# Selecting a crystal with a target minimum direct gap from crystals of four elements

Calculations with TPSS in VASP 6.6.1 are used to search 12 crystals of four elements for one whose minimum direct gap comes to 3.69 eV, allowing a deviation of 0.10 eV, with one candidate calculated at a time. The crystal structures used in these calculations had previously been relaxed with r2SCAN.

The mean atomic mass of each candidate is already known and is listed in the table below.

| candidate | structure | mean atomic mass (u) |
|---|---|---|
| MgAg2SnSe4 | I-42m | 84 |
| KYHf2O6 | P4/mmm | 58 |
| ZrHfSn2O8 | P2 | 53 |
| Hf2NbIrO8 | Cmm2 | 64 |
| TaNb2PO10 | Pm | 40 |
| ZrHfTi2O8 | P2 | 41 |
| Mg2SiGeO6 | Cc | 25 |
| KYSn2O6 | P4/mmm | 46 |
| BaZr2PbO6 | Pmm2 | 62 |
| Mg4HfTiO8 | P222_1 | 32 |
| ScAlIn2N4 | I-4m2 | 45 |
| Ca2TiSnO6 | P4/mmm | 34 |

Previous results for crystals of four elements suggest an opposing trend: where the mean atomic mass is higher, the minimum direct gap is mostly smaller, and the search draws on this.

The search opens with KYHf2O6, for which the minimum direct gap comes to 3.56 eV. Because the value is below the target, ZrHfSn2O8 is tried next, since its mean atomic mass of 53 u is lower. It returns 3.30 eV. This result for ZrHfSn2O8 departs from the expected trend and moves away from the target, a sign that other factors besides the mean atomic mass play a part. The search is therefore continued. Because the value is below the target, KYSn2O6 is tried next, since its mean atomic mass of 46 u is lower. It returns 2.58 eV. The result for KYSn2O6 moved away from the target, contrary to the rule of thumb, which shows that the mean atomic mass is not all that counts. The search nevertheless continues. With the value too low, the next choice is Ca2TiSnO6, which has a lower mean atomic mass of 34 u and gives 3.21 eV. A linear estimate based on the last two results suggests a mean atomic mass of about 25 u. Of the remaining crystals, Mg2SiGeO6 (25 u) lies nearest to this, and its result is 4.04 eV. A straight line through the last two results puts the target at a mean atomic mass of about 29 u. Among the remaining candidates, Mg4HfTiO8 comes nearest, with 32 u, and it gives 3.75 eV. With this result, the crystal in question is identified as the one that was sought, after six runs in total.